The aim here is to find the pressure for which BaSe (rock salt) has a band gap of 2.128 eV, to within 0.020 eV. Calculations were carried out with VASP at the MS2 level. Runs are available at 0, 2, 4 and 8 GPa and at no other settings.

The first run, at 0 GPa, gives 2.289 eV.

Since the first run was made at an extreme setting and the value obtained was too high, the remaining settings all lie on one side. Of these, 4 GPa is the next, and it gives 2.131 eV.

As this falls within the tolerance, the search stops, having taken two runs in total.